### Screening crystals of space group I-42m that contain sulfur for a target minimum optical phonon frequency

Among 9 crystals of space group I-42m that contain sulfur, we seek one with a minimum optical phonon frequency of 60.6 cm⁻¹ ± 1.0 cm⁻¹, computing candidates in turn with PBEsol using the unnamed code. Already known for all candidates is the mean atomic mass, shown below.

```
candidate	mean atomic mass (u)
GaCu2BS4	41.98
Cu3PS4	43.73
HfZnCu2S4	62.40
Cu2ZnSnS4	54.93
GaTlCu2S4	66.18
KMg2GaS4	35.71
Be2InCuS4	40.58
MgCu2SiS4	38.47
Li3PS4	22.50
```

Guided by earlier results, in which crystals of space group I-42m that contain sulfur with a higher mean atomic mass mostly show a lower minimum optical phonon frequency, the search proceeds accordingly.

First, Li3PS4 is calculated: 90.8 cm⁻¹. The value is too high. Cu3PS4, with a higher mean atomic mass (43.73 u), gives 73.3 cm⁻¹. A straight line through the last two results puts the target at a mean atomic mass of about 59.14 u. Of the remaining candidates, HfZnCu2S4 (62.40 u) comes nearest and gives 60.1 cm⁻¹. This crystal meets the target of 60.6 cm⁻¹, ending the search after three runs.